Using PBEsol in Quantum ESPRESSO, we calculated the band gap of one candidate at a time, looking among 11 crystals that contain gallium for a value of 0.77 eV within 0.06 eV.

Earlier calculations had given the volume per atom for every candidate. These values are collected in the following table.

```
candidate            volume per atom (Å³)
ScGa2In3N6 (Cm)                    13.786
Ga4As3P (R3m)                      22.022
Al2GaInN4 (I-42m)                  11.809
GaIn3As4 (P3m1)                    26.827
LaGa2 (P6/mmm)                     23.044
Ga2InSb2As (P3m1)                  28.472
Sc3GaIn2N6 (Pm)                    11.342
Ga3In3Sb2As4 (P3m1)                27.422
SrGa4 (I4/mmm)                     20.535
ScGaAsP (R3m)                      24.106
GaInO3 (P6_3/mmc)                  11.547
```

Earlier data on crystals that contain gallium showed a larger volume per atom mostly paired with a smaller band gap. The next candidate was chosen with this in mind.

The first candidate was LaGa2, whose band gap came out as 0.00 eV. Since the value was below the target, the search moved to a smaller volume per atom with ScGa2In3N6, at 13.786 Å³, which gave 0.79 eV. The value was close enough to 0.77 eV, and the search stopped with this crystal.